### Determination of the strain along [11-20] under uniaxial stress at which MgBe2P2 (P-3m1) attains a specified mean nearest-neighbour distance

The strain along [11-20] under uniaxial stress at which the mean nearest-neighbour distance of MgBe2P2 (P-3m1) reaches 2.2652 Å, within 0.0010 Å, is sought. It is determined by calculations with LDA in VASP. The available settings are restricted to -2.4, -1.6, -0.8 and 0 %.

The first run, at -1.6 %, gives 2.2583 Å. The current value being too low, the next setting is taken on the side indicated by the fact that stretching a crystal usually moves its atoms apart. At 0 %, 2.2738 Å is found. On a straight line through the last two results the target lies near -0.89 %. This is approximated by -0.8 %, which gives 2.2659 Å. The tolerance is met, and no further runs are needed. In all, three runs were made.

The following table lists every run mentioned in the preceding text, in the sequence in which the runs were made.

| strain (%) | mean nearest-neighbour distance (Å) |
|---|---|
| -1.6 | 2.2583 |
| 0 | 2.2738 |
| -0.8 | 2.2659 |